At what pressure does ZrTe2 (CdI2 type) arrive at a maximum zone-centre phonon frequency without LO shift of 224 cm⁻¹, give or take 1 cm⁻¹? The search below answers this with PBE+D3(BJ) calculations in VASP 6.6.1. Runs are available at 0, 2, 4 and 6 GPa and at no other settings.

The first run, at 2 GPa, gives 235 cm⁻¹.

That is too high, but a single run does not reveal which way to go, so a second run follows at 6 GPa. It gives 252 cm⁻¹.

A linear estimate from the last two runs points to roughly -0.6 GPa, so the next run uses the nearest available setting, 0 GPa, and yields 224 cm⁻¹.

That is within the tolerance, so the search ends there, after three runs.